Suppose we need a crystal with a bulk modulus of 187 GPa, within 7 GPa, from a set of 12 crystals of space group Im-3m. Calculations with r2SCAN in the unnamed plane-wave code are done for one candidate after another.

Earlier calculations provide the volume per atom of each candidate, and we list these values here.

| candidate | volume per atom (Å³) |
|---|---|
| TaW7 | 16.1 |
| Sc4Al3Ru | 18.4 |
| Y3ScCu4 | 19.8 |
| Al3GaCo4 | 11.3 |
| AlGa3Co4 | 11.4 |
| Ba3CaTi4O12 | 12.4 |
| Ta7In | 18.3 |
| Li4MgHg3 | 17.9 |
| Th4As3P | 23.9 |
| Sc4AlRu3 | 17.0 |
| Li4Mg3Bi | 20.3 |
| InSb7 | 27.0 |

Since earlier results for crystals of space group Im-3m show that a larger volume per atom mostly goes with a lower bulk modulus, this trend serves as a guide in the search.

For Li4MgHg3, the first candidate, the result is 35 GPa. This is too low, so we turn to a crystal with a smaller volume per atom: Al3GaCo4, with 11.3 Å³. It gives 200 GPa. Following a straight line through the previous two results leads to a volume per atom of about 11.8 Å³, so the next candidate is AlGa3Co4, at 11.4 Å³. It gives 202 GPa. Here the rule of thumb fails: AlGa3Co4 lies further from the target, which shows that the volume per atom is not the only factor. Since the result is too high, we move to Ba3CaTi4O12, whose volume per atom of 12.4 Å³ is larger. Its result is 184 GPa. This crystal is the one we were looking for, found after four runs.